Exercise: find the thickness of a hydrogen-capped film with (001) faces for which the ionisation energy of Ge (diamond) equals 5.013 eV to within 0.060 eV. We use HSE06, as implemented in VASP 6.6.1. The crystal structures were relaxed beforehand with PBE. The allowed settings are 4.3, 8.6, 13 and 17.3 Å, and no others.

A first calculation at 8.6 Å yields 5.233 eV. This is too high. One run alone does not tell us which way to go, so we try 13 Å. It gives 4.994 eV. The tolerance is met. The search took two runs.